Screening crystals that contain zinc for a given mean nearest-neighbour distance

The question is which of 10 crystals that contain zinc has a mean nearest-neighbour distance within 0.02 Å of 2.12 Å. SevenNet-0+D3(BJ) calculations in SevenNet are done for one candidate at a time.

The mean atomic mass of each candidate is already known and is listed below.

| candidate | structure | mean atomic mass (u) |
|---|---|---|
| ZnSnO3 | C2/m | 46.4 |
| ZnCdTeSe | R3m | 96.1 |
| MgZn2O3 | P2_1/m | 33.8 |
| Zn2HgSeS2 | Imm2 | 79.1 |
| ZnS | R3m | 48.7 |
| MgZn2Cd3O6 | C2 | 49.0 |
| ZnSnSe2 | R3m | 85.5 |
| MgZnSe2 | Pmn2_1 | 61.9 |
| MgZn2CdTe2Se2 | Cmm2 | 85.1 |
| Mg4ZnHgO6 | P-3m1 | 38.3 |

The choice was guided by earlier results for crystals that contain zinc, in which a higher mean atomic mass mostly comes with a larger mean nearest-neighbour distance. The search begins with MgZnSe2, which gives 2.48 Å. Because the result is too high, Mg4ZnHgO6 is calculated next, as its mean atomic mass of 38.3 u is lower. It gives 2.13 Å. The result matches the target of 2.12 Å, so this is the crystal sought. The search took two runs.